## The strain normal to the plane of TaCo3Ru3W (P4mm) as a function of biaxial strain in the (001) plane

Using optB88-vdW in CP2K 2026.2, I searched for the biaxial strain in the (001) plane that brings the strain normal to the plane of TaCo3Ru3W (P4mm) to 1.550 %, within 0.200 %. Runs can be done at -1.5, -0.75, +0.75 and +1.5 % and at no other setting.

The search began at +0.75 %, with a result of -0.815 %. The value so far is too low. Since a crystal that is stretched in a plane usually gets thinner across it, I moved to -0.75 %, which gave 0.790 %.

Drawing a straight line through the last two results, I expected the target near -1.46 %. The closest setting I could use was -1.5 %, which gave 1.579 %. Since this lies within the tolerance, no further runs were needed. The search took three runs in total.